The target for Ta2NbN3 (Cm) is a lattice parameter c of 5.878 Å, within 0.001 Å. The setting to find is the share of N replaced by C, and PET-MAD-S 1.6 calculations in UPET are used for it. The choice is limited to 0, 5.56, 11.11 and 16.67 %. Settings in between can't be run.

Run one is at 5.56 % and yields 5.862 Å. That is too low. One run alone does not tell which way to go, so the next is at 16.67 %. It gives 5.878 Å. This meets the target, and we stop.